Target: an elastic constant C13 of 115 GPa, within 7 GPa, among 10 crystals that contain ruthenium. Candidates are run one by one with SevenNet-l3i5 in SevenNet 0.13.0.

The table lists the formation energy of every candidate, taken from earlier calculations.

| candidate | structure | formation energy (eV/atom) |
|---|---|---|
| Al3NiIrRu | P4mm | -0.79 |
| ScTaFeRu | P4mm | -0.39 |
| Ru4W | I4/m | 0.02 |
| AlCuPtRu2 | I4mm | -0.29 |
| Ba2NbRuO6 | P4/mmm | -2.31 |
| RuBiO3 | R3c | -0.93 |
| Ga2Ru | P4/mmm | -0.43 |
| NiPtRu2 | P4/mmm | 0.11 |
| Al4NiRu | R-3m | -0.41 |
| Sr3ZrRuO7 | I4mm | -2.51 |

Earlier results show a pattern for crystals that contain ruthenium. Those with a higher formation energy mostly also have a higher elastic constant C13, which guides the next pick.

1. The search starts with Sr3ZrRuO7, which gives 80 GPa.
2. That is too low, so a crystal with a higher formation energy is next: Ba2NbRuO6, at -2.31 eV/atom. It gives 100 GPa.
3. The result falls short, so the search moves to a higher formation energy: RuBiO3 (-0.93 eV/atom) yields 113 GPa.

That matches the target of 115 GPa, so this is the crystal sought. The search ends after three runs.